# Screening of crystals of four elements for a set effective hole mass

Which of 11 crystals of four elements has an effective hole mass of 2.327 mₑ, within 0.100 mₑ? The effective hole mass is calculated with r2SCAN in VASP, one candidate at a time. All calculations start from structures relaxed with PBE. For the candidates, earlier calculations provide the minimum direct gap listed here.

```
candidate    structure  minimum direct gap (eV)
ScTaPb2O6         Amm2                      3.3
Cd3Hg2SeS4         R3m                      0.4
CdPb4Te2Se3         Cm                      1.0
MgPb4Te2Se3        R3m                      1.0
Zr2TiSiO8        I-4m2                      4.0
MgSc6HfO12          C2                      4.5
Ga2InBiO6           R3                      2.9
HfTiPb2O6          R3m                      3.1
NbPb2SbO6         Amm2                      1.8
CaTi2PbO6         P4mm                      2.7
Mg4SiSnO8         C2/m                      3.6
```

Earlier results for crystals of four elements show that those with a larger minimum direct gap mostly have a larger effective hole mass, and this guides the choice. First, CaTi2PbO6 is calculated, giving 0.543 mₑ. Too low. Next comes MgSc6HfO12, whose minimum direct gap is larger at 4.5 eV, and it gives 3.008 mₑ. Drawing a straight line through the last two results points to a minimum direct gap of about 4.0 eV. Zr2TiSiO8, with 4.0 eV, is nearest among those left and gives 4.308 mₑ. Against the rule of thumb, Zr2TiSiO8 lies further from the target, which shows that minimum direct gap alone does not decide. The search continues. Ga2InBiO6 follows, as its minimum direct gap of 2.9 eV is smaller and the last result was too high. The result is 2.295 mₑ. This matches the target of 2.327 mₑ within the tolerance, and after four runs the crystal sought has been found.